Finding the biaxial strain in the (110) plane that gives Si3Sn (P-4m2) the wanted maximum zone-centre phonon frequency without LO shift

The target is a maximum zone-centre phonon frequency without LO shift of 448.1 cm⁻¹ for Si3Sn (P-4m2), within 0.9 cm⁻¹. I varied the biaxial strain in the (110) plane and calculated each setting with PBE in VASP. I can only run it at -1, 0, +1 and +2 %.

At +1 %, the first result is 435.3 cm⁻¹. The result falls short of the target. One run can't tell me which way to move, so I tried +2 % as well. It came out at 429.5 cm⁻¹. From the last two runs, a linear estimate gives about -1.2 %. The closest available choice is -1 %. The result there is 448.2 cm⁻¹. This is close enough to 448.1 cm⁻¹. The search ends after three runs.